Which of 11 crystals of space group Immm has a maximum zone-centre phonon frequency without LO shift of 541.15 cm⁻¹, within 20.00 cm⁻¹? To answer this, the maximum zone-centre phonon frequency without LO shift is calculated for one candidate at a time with SevenNet-l3i5 in SevenNet. The table below gives the mean nearest-neighbour distance of each candidate, taken from earlier calculations.

| candidate | mean nearest-neighbour distance (Å) |
|---|---|
| Ti2TaN3 | 2.14 |
| Ta2CrN3 | 2.11 |
| Hf3Ru2N5 | 2.17 |
| GaSnCl5 | 2.46 |
| Zr3GeO8 | 2.01 |
| BiSbTe3 | 3.11 |
| GaSnF5 | 1.98 |
| GaSnBr5 | 2.64 |
| Ti2NbWO8 | 2.00 |
| SiSnPb2O8 | 1.94 |
| Mg5Zn2O7 | 2.13 |

The choice is guided by earlier results for crystals of space group Immm: within that group, those with a larger mean nearest-neighbour distance mostly show a lower maximum zone-centre phonon frequency without LO shift.

1. For GaSnBr5, the first candidate, the maximum zone-centre phonon frequency without LO shift comes out at 162.87 cm⁻¹.
2. That falls short, so the next candidate is Zr3GeO8, with a smaller mean nearest-neighbour distance of 2.01 Å. The calculation gives 761.48 cm⁻¹.
3. A linear estimate from the last two results places the target at a mean nearest-neighbour distance of about 2.24 Å. The nearest remaining candidate is Hf3Ru2N5, at 2.17 Å, which yields 537.19 cm⁻¹.

Being within the tolerance, this crystal satisfies the search, and no further candidates are examined.